Which share of Mg replaced by Cd brings MgSe (zinc blende) to the wanted volume per atom?

This report tracks a search: we vary the share of Mg replaced by Cd for MgSe (zinc blende) until its volume per atom reaches 26.117 Å³ within 0.100 Å³, calculating with r2SCAN in VASP 6.6.1. We restrict the search to 0, 25, 50, 75 and 100 %, since the setup allows runs at these settings only.

The first result is 28.191 Å³, at 75 %. This is too high, and one run does not show which way to go, so we make a second run at 50 %. It gives 27.492 Å³. The last two runs define a straight line that meets the target at roughly 1 %. We take 0 %, the nearest available setting, and obtain 26.180 Å³. This lies within the tolerance, and the search closes after three runs.

For reference, the table below gives each run described so far, in the order of execution.

\begin{tabular}{lr}
\hline
share replaced (\%) & volume per atom (Å³) \\
\hline
75 & 28.191 \\
50 & 27.492 \\
0 & 26.180 \\
\hline
\end{tabular}